### Crystals of space group Fm-3m: selection by maximum zone-centre phonon frequency without LO shift

Candidates: 12 crystals of space group Fm-3m. Target maximum zone-centre phonon frequency without LO shift 851 cm⁻¹ ± 30 cm⁻¹. One calculation per candidate, r2SCAN, the unnamed code.

Candidates with their mean nearest-neighbour distance, as calculated before:

| candidate | mean nearest-neighbour distance (Å) |
|---|---|
| Cs2TeCl6 | 2.820 |
| Ba2ZrPbO6 | 2.274 |
| Ca2MgTeO6 | 2.076 |
| Ca6PbBiN2 | 2.648 |
| Ba2TaFeO6 | 2.179 |
| YCd3 | 3.087 |
| Sr2ZrHfO6 | 2.233 |
| YSn3 | 3.295 |
| K2TaNbO6 | 2.161 |
| Cs3AlF6 | 2.217 |
| Sr2HfPbO6 | 2.235 |
| Na3Bi | 3.293 |

The choice of candidates relies on earlier results for crystals of space group Fm-3m, in which a larger mean nearest-neighbour distance has mostly come with a lower maximum zone-centre phonon frequency without LO shift. First candidate: Ca6PbBiN2. Maximum zone-centre phonon frequency without LO shift: 393 cm⁻¹. To bring the result up, Ca2MgTeO6 is calculated next, with a smaller mean nearest-neighbour distance of 2.076 Å. It gives 854 cm⁻¹. That meets the target of 851 cm⁻¹, so this crystal is the one looked for. Stopped after two runs.